Searching crystals of space group P-6m2 for a target volume per atom

Which of 11 crystals of space group P-6m2 has a volume per atom of 10.224 Å³, within 0.700 Å³? The volume per atom is calculated for one candidate at a time with PBE in VASP.

The candidates and their known mean atomic masses are as follows.

| candidate | mean atomic mass (u) |
|---|---|
| TiV2CN2 | 32 |
| LiLa2ZnTl2 | 126 |
| CsYMn2O6 | 43 |
| LiLaAg | 85 |
| TiW2CN2 | 76 |
| OsBC | 71 |
| Al4AsPTe3 | 66 |
| MnZnAl9Mo | 38 |
| Mn4Te3Se | 85 |
| GaInSn4P2 | 90 |
| TaV3C4 | 48 |

The choice of candidate follows a pattern seen earlier for crystals of space group P-6m2. Where the mean atomic mass is higher, the volume per atom is mostly larger as well.

The first candidate is OsBC, with a volume per atom of 9.448 Å³.

This is too low, so a crystal with a higher mean atomic mass is next: TiW2CN2, with 76 u. It gives 10.214 Å³.

This result lies within the tolerance, which identifies the crystal being searched for.